Calculations with PBE in GPAW determine the strain along [100] under uniaxial stress at which the band gap of Si3GeO8 (P2/m) comes to 3.66 eV, within 0.01 eV. The structures used here are those relaxed with PBEsol. Settings other than -2.4, -1.6, -0.8 and 0 % are not available.

A first run at −2.4 % yields 3.81 eV. With the first run at an extreme setting giving too high a value, the search can continue on one side only. It continues with −0.8 %, which gives 3.70 eV. The last two runs, joined by a straight line, reach the target at about −0.22 %. The run at 0 %, the nearest setting, yields 3.66 eV. This meets the target within the tolerance, and no further runs are needed.